Selecting among crystals that contain silicon by maximum zone-centre phonon frequency without LO shift

This section identifies which of 10 crystals that contain silicon reaches a maximum zone-centre phonon frequency without LO shift of 449.4 cm⁻¹ to within 20.0 cm⁻¹. Each candidate is calculated in turn with PET-OMat-S+D3(BJ) in UPET. Values of mean nearest-neighbour distance for all candidates, known from earlier calculations, are collected in the table below.

\begin{tabular}{lr}
\hline
candidate & mean nearest-neighbour distance (Å) \\
\hline
AgSi2P3 (Imm2) & 2.26 \\
SiSeS (P3m1) & 2.37 \\
Ti2NiPtSi2 (Pmc2\_1) & 2.40 \\
Ti3Si3N8 (R-3m) & 1.91 \\
CoSi (P2\_13) & 2.29 \\
Cs3La3Si2Cl4 (Cc) & 3.04 \\
MgSiN2 (R3m) & 1.78 \\
SiO2 (rutile) & 1.77 \\
SiS2 (CdI2 type) & 2.30 \\
SiGeP2 (Cm) & 2.30 \\
\hline
\end{tabular}

Earlier results for crystals that contain silicon link a larger mean nearest-neighbour distance to a lower maximum zone-centre phonon frequency without LO shift in most cases, and the candidates are chosen accordingly.

For SiO2, the first candidate, the maximum zone-centre phonon frequency without LO shift comes out as 922.5 cm⁻¹. This is above the target, so a crystal with a larger mean nearest-neighbour distance is next: Ti2NiPtSi2, with 2.40 Å. It gives 435.7 cm⁻¹. This crystal is therefore the one sought, found after two runs.